# Platinum-doped crystals that contain gold screened for a target change in volume per atom

A crystal with a change in volume per atom of −1.35 % (tolerance 0.05 %) is sought among 10 platinum-doped crystals that contain gold. Each candidate is calculated in turn, using EAM in LAMMPS 22 Jul 2025. From earlier calculations, the distance to the site's neighbours is available for every candidate. These values are tabulated below.

| candidate | crystal structure | defect | mean distance to neighbours (Å) |
|---|---|---|---|
| AuPd | R-3m | Pt-doped, +1% biaxial strain in the (0001) plane, cell of 32 atoms | 2.81 |
| CuAu3 | Cu3Au type | Pt-doped, cell of 32 atoms | 2.82 |
| Cu3Au | Cu3Au type | Pt-doped, cell of 32 atoms | 2.62 |
| AgAuPd2 | P2/m | Pt-doped, cell of 32 atoms | 2.80 |
| CuAu4 | R-3m | Pt-doped, cell of 35 atoms | 2.84 |
| Cu3Ag3Au2 | P4mm | Pt-doped, cell of 32 atoms | 2.73 |
| Au | hcp | Pt-doped, cell of 36 atoms | 2.87 |
| CuAu7 | Fm-3m | Pt-doped, cell of 32 atoms | 2.86 |
| Ag3Au | Cu3Au type | Pt-doped, cell of 32 atoms | 2.85 |
| FeAuPd6 | P4/mmm | Pt-doped, cell of 32 atoms | 2.75 |

The selection was guided by earlier results for platinum-doped crystals that contain gold, according to which those with a larger distance to the site's neighbours mostly have a larger change in volume per atom.

1. The first candidate is Pt-doped Au. Its change in volume per atom comes out as −0.27 %.
2. Too high. Next is Pt-doped Cu3Ag3Au2, whose distance to the site's neighbours is smaller (2.73 Å). Result: −0.74 %.
3. Since the result is too high, Pt-doped Cu3Au follows, its distance to the site's neighbours being smaller at 2.62 Å. It gives −1.37 %.

This result meets the target of −1.35 %, so the crystal sought has been found, after three runs.